This search concerns Zr3Al3C5 (P6_3/mmc): which biaxial strain in the (0001) plane gives a mean nearest-neighbour distance of 2.1654 Å, within 0.0020 Å? Each run is an r2SCAN calculation in the unnamed code. We can only run the calculations at -1, 0, +1 and +2 %.

The search opens with a run at 0 %, which gives 2.1435 Å.

The value so far is too low. Since stretching a crystal usually moves its atoms apart, we move to +1 %, which gives 2.1538 Å.

Following a straight line through the two latest results, the target should lie near +2.1 %. The run at +2 %, the nearest setting, gives 2.1643 Å.

This is within the tolerance, so the search ends here.